Using PBEsol in the unnamed code, runs on SrTiO3 (cubic perovskite) are made at several values of biaxial strain in the plane normal to [111] until the volume per atom comes to 12.02 Å³, within 0.02 Å³. No settings other than 0, +0.5, +1, +1.5, +2 and +2.5 % could be computed in this series.

At 0 %, the result was 11.78 Å³.
The present result is too low, and because stretching a crystal usually gives it more volume, the appropriate side of the range is clear. The next run, at +1 %, returned 11.94 Å³.
The last two results, joined by a straight line, indicate roughly +1.50 %. At +1.5 %, the closest setting, the result was 12.03 Å³.
The target is thus met within the tolerance, and the search concludes.